This search looks for a crystal with a volume per atom of 13.85 Å³, within 0.50 Å³, among 11 crystals that contain gallium. Each candidate is calculated separately with PBE as implemented in VASP.

The following table lists the mean atomic mass, already known, for each candidate.

| candidate | structure | mean atomic mass (u) |
|---|---|---|
| Ga4P | I4/mmm | 62 |
| ScGaTeSe2 | P-6m2 | 80 |
| Ga3IrRu | Pm-3m | 100 |
| Ga2PdS3 | P-4m2 | 57 |
| BeGa3 | Cu3Au type | 55 |
| Ga4P | P-43m | 62 |
| Ga3O4 | P-43m | 39 |
| Ga2Te2S | P4/mmm | 85 |
| Ga2SbAs | P3m1 | 84 |
| Al5GaAs6 | P-4m2 | 55 |
| GaB2 | Immm | 30 |

Earlier results for crystals that contain gallium show that those with a higher mean atomic mass mostly have a larger volume per atom. This guides the choice of candidates.

For the first candidate, Ga2SbAs, the volume per atom comes out as 26.89 Å³.

As the result lies above the target, Ga3O4 is chosen next for its lower mean atomic mass of 39 u. It yields 13.57 Å³.

With this result the target of 13.85 Å³ is met within the tolerance, and the search among the crystals ends here.